For Li5PS4Cl2 (Amm2), the biaxial strain in the (001) plane is varied until the volume per atom is within 0.020 Å³ of 18.919 Å³. All runs use PBE in CP2K. Calculations are available only at -1, -0.5, 0, +0.5 and +1 %.

Starting value: 18.798 Å³ at -1 %.

0 % is chosen next. The value so far is too low, and stretching a crystal usually gives it more volume. The run with 0 % gives 19.043 Å³.

A straight line through the last two runs reaches the target at about -0.51 %. The nearest available setting is -0.5 %, which gives 18.920 Å³.

The result matches 18.919 Å³ within the tolerance. The search ends after three runs.